Among 11 crystals that contain zirconium, one with a volume per atom of 22.50 Å³, within 0.30 Å³, is sought. Calculations with r2SCAN+rVV10 in the unnamed plane-wave code are run one candidate at a time. The candidates and their known mean atomic masses are listed below.

```
candidate           mean atomic mass (u)
ZrMoS4 (P-6m2)                      52.6
ZrTi2Pb3O9 (P-3m1)                  63.5
ZrHfSi2Se2 (P4mm)                   80.6
Ba2ZrTiO6 (P4mm)                    51.0
ZrWTe2S2 (P-6m2)                    99.1
Zr2GeSnO8 (I-4)                     41.8
ZrN (rock salt)                     52.6
ZrHfSi2SeS (P4mm)                   72.8
ZrTiSn2O6 (R3m)                     47.3
Zr2Nb2CN3 (P4mm)                    52.8
ZrSnPb2O6 (Fm-3m)                   72.0
```

Among crystals that contain zirconium, a higher mean atomic mass mostly goes with a larger volume per atom. This follows from earlier results and guides the search.

First, ZrTi2Pb3O9 is calculated. The result is 12.88 Å³. Too low. A crystal with a higher mean atomic mass is next. ZrWTe2S2 has 99.1 u and gives 22.64 Å³. This crystal is the one we looked for. The search ends here.